Finding the number of layers at which MoSe2 (R3m) reaches a target minimum direct gap

The minimum direct gap of MoSe2 (R3m) should come to 1.41 eV, within 0.01 eV. Calculations in Quantum ESPRESSO 7.5 with LDA show at which number of layers this happens. Structure relaxation precedes these calculations and uses PBE+D3(BJ). Runs are possible only at 1, 2, 3 and 4 layers.

Starting at 1 layer, the calculation returns 1.56 eV.

The first run sits at an end of the available range, and its value is too high. This leaves settings on one side only. The next run uses 2 layers and gives 1.48 eV.

The result moves closer but still misses the target. A run further on, at 3 layers, gives 1.41 eV.

This lies within the tolerance, so the search ends after three runs.